The aim is to find the strain along [010] under uniaxial stress for which AlGa2N3 (Cmc2_1) has a minimum direct gap of 4.009 eV, to within 0.010 eV. Calculations with HSE06@PBE, carried out in GPAW, serve this purpose. The crystal structures used in these calculations had previously been relaxed with PBEsol. Calculations can be performed only at the following settings: 0, +1.2, +2.4 and +3.6 %.

The search begins at +2.4 %, where the result is 3.858 eV.
The result lies below the target. Since one run alone does not show which way to go, a further calculation follows at 0 %. It yields 4.013 eV.
The target is thereby reached within the tolerance, and the search closes after two runs.
Interpolating between the calculated points, the target of exactly 4.009 eV would be reached at approximately +0.06 %.